The task is to find the pressure at which BAs (zinc blende) has a change in volume per atom of −6.906 %, within 0.300 %. For this, calculations are made with GFN1-xTB in tblite 0.8.0. The choice of settings is limited, since a run can be set up only at 4, 8, 12 and 16 GPa.

First, the calculation is run at 8 GPa, giving −4.471 %.
Here the result lies too high. To find out which way to go, a second run is needed, and it is made at 16 GPa. A value of −7.932 % is obtained.
By a linear estimate through the last two points, about 13.6 GPa would be needed. The run is therefore made at 12 GPa, the nearest available setting, and gives −6.287 %.
The search ends here without success. Between 12 GPa and 16 GPa there is no further setting, and the target of −6.906 % is passed somewhere between their results, yet both lie outside the tolerance. 12 GPa gives the nearest value, −6.287 %. Interpolating linearly, about 13.5 GPa would be needed.